Here 8 crystals that contain barium are searched for a band gap of 1.40 eV, within 0.06 eV, with one candidate at a time calculated by PBE+D3 in CP2K 2026.2.

Values of the formation energy for all candidates are available from earlier calculations and appear below.

| candidate | structure | formation energy (eV/atom) |
|---|---|---|
| BaNa3Sr2P3 | Amm2 | -0.867 |
| Ba2In2HgO6 | R-3m | -1.433 |
| Ba2HgB2O6 | R-3m | -2.268 |
| Cs2BaPbBr6 | P4/mmm | -1.924 |
| BaC2 | P6/mmm | 1.244 |
| Ba2Ga2HgO6 | R-3m | -1.755 |
| BaSiSO2 | P4/mmm | -1.688 |
| Ba2Al2HgO6 | R-3m | -2.188 |

Since earlier results for crystals that contain barium show a higher formation energy mostly going with a smaller band gap, the candidates are chosen accordingly. The search starts with BaNa3Sr2P3, which gives 1.27 eV. Too low a result calls for a lower formation energy, and Ba2In2HgO6, with -1.433 eV/atom, gives 0.33 eV. The result for Ba2In2HgO6 went the wrong way, which shows that the formation energy is not the only thing that counts. The search continues from here. Since the result is too low, the next candidate has a lower formation energy. This is Ba2Al2HgO6, at -2.188 eV/atom, and it gives 1.02 eV. Next, because the value is too low, comes Ba2HgB2O6, whose formation energy of -2.268 eV/atom is lower. Its result is 1.42 eV. The crystal thus meets the target within the tolerance, and the search ended.